Searching among crystals that contain calcium for a given shear modulus

The task is to find, among 14 crystals that contain calcium, a crystal whose shear modulus is 16.8 GPa within 3.0 GPa. Each candidate is calculated in turn with SevenNet-l3i5, using SevenNet.

The following table lists the volume per atom of the candidates, as found in earlier calculations.

| candidate | volume per atom (Å³) |
|---|---|
| Ca3ZnO4 (Pm-3m) | 13.2 |
| CaZn3O4 (P3m1) | 13.7 |
| Ca3Hf4SnO12 (Im-3) | 13.3 |
| Sr5Ca3 (I4/mmm) | 49.8 |
| CaScAl4 (Pmma) | 19.8 |
| CaPd2AsP (P4mm) | 18.4 |
| Ca2ZrTiO6 (P4/mmm) | 13.1 |
| CaZrTi2O6 (Fm-3m) | 11.7 |
| BaCaRu2O6 (P4/mmm) | 12.7 |
| Ca3Ga (Fm-3m) | 30.0 |
| BaCaFe2O6 (P4/mmm) | 12.2 |
| CaZnCdO3 (P3m1) | 15.8 |
| Ca6GeSnO2 (P4/mmm) | 22.1 |
| Ca2ZnCdSe4 (P4/mmm) | 24.4 |

We are guided by earlier results for crystals that contain calcium: within this group, a larger volume per atom mostly goes with a lower shear modulus.

Take BaCaRu2O6 first. Its calculated shear modulus is 53.1 GPa.

To bring the value down, we move to Ca2ZnCdSe4, whose volume per atom of 24.4 Å³ is larger. Its result is 26.6 GPa.

From a linear estimate, a volume per atom of about 28.7 Å³ should hit the target. Of the remaining crystals, Ca3Ga is closest at 30.0 Å³, and its result is 3.4 GPa.

Taking the results so far together with the rule that has guided the search, the crystal we are looking for should have a volume per atom between 24.4 Å³ and 30.0 Å³. None of the candidates not yet tried falls within that range, so the search ends here. The closest result was that of Ca2ZnCdSe4, at 26.6 GPa.